Which biaxial strain in the (001) plane gives TiNbO4 (Cmmm) a volume per atom of 11.263 Å³, within 0.020 Å³? Calculations with PBEsol in the unnamed plane-wave code settle this. We pick the answer from 0, +1, +2 and +3 %, because those are the only settings we can run.

The first run, at 0 %, gives 11.008 Å³. The current value is too low. Physics tells us that stretching a crystal usually gives it more volume. On that basis we pick +1 % next and get 11.133 Å³.

A straight line through the last two runs reaches the target at about +2.0 %. The nearest available setting is +2 %, which gives 11.267 Å³. That is close enough to the target of 11.263 Å³, and the search ends.